The aim here is to find the pressure at which the density of Rb2WCl6 (Fm-3m) reaches 3.70 g/cm³, within 0.02 g/cm³. Calculations with MACE-MPA-0 in MACE 0.3.16 provide the answer. Because runs can only be performed at 0, 0.5, 1, 1.5 and 2 GPa, the question comes down to choosing among these settings.

To begin with, a run at 0.5 GPa gives 3.57 g/cm³.

So far the result is too low. Physics offers a guide here: pressure raises the density. Following that hint, the next run uses 1.5 GPa and yields 3.79 g/cm³.

On a linear estimate, the target lies at about 1.09 GPa. The nearest setting that can be used is 1 GPa, and it gives 3.69 g/cm³.

The result sits close enough to the target to count as a hit, and the search finishes after three runs.